## Determination of the biaxial strain in the (001) plane at which FeGe2 (I4/mcm) attains a prescribed mean nearest-neighbour distance

The aim is to find the biaxial strain in the (001) plane that brings the mean nearest-neighbour distance of FeGe2 (I4/mcm) to 2.5369 Å, within 0.0010 Å. This is done by a sequence of calculations with CHGNet 0.3.0 in the chgnet package. The settings open to calculation are restricted to -2, -1, 0, +1 and +2 %.

A value of 2.5262 Å results from the first run, at -1 %. The value obtained so far is too low. Since stretching a crystal usually moves its atoms apart, the next run is made at +1 %, which gives 2.5418 Å. If the last two runs are joined by a straight line, the target is reached at about +0.4 %. The nearest setting that can be used is 0 %, where the value is 2.5364 Å. The deviation from the target of 2.5369 Å is within the tolerance, so the search stops here, after three runs in all.